## Ba2ZrTiO6 (Fm-3m): setting the minimum optical phonon frequency by strain along [110] under uniaxial stress

For Ba2ZrTiO6 (Fm-3m), the question is which strain along [110] under uniaxial stress gives a minimum optical phonon frequency of 81.75 cm⁻¹, to within 3.00 cm⁻¹. It is answered with PET-OMat-S+D3(BJ) calculations in UPET 0.3.1. The available settings are limited to 0, +0.5, +1 and +1.5 %.

A first run at 0 % yields 114.31 cm⁻¹. The search began at one end of the range, where the value came out too high. Moving to the only side left, +0.5 % gives 100.10 cm⁻¹. The straight line through the two most recent runs meets the target at about +1.15 %. At +1 %, the nearest setting, the result is 82.73 cm⁻¹. That meets the target of 81.75 cm⁻¹ within the tolerance, and the search stops after three runs.

The complete set of runs, listed in the order performed, is as follows.

```
strain (%)  min. optical phonon at Γ (cm⁻¹)
0                                    114.31
0.5                                  100.10
1                                     82.73
```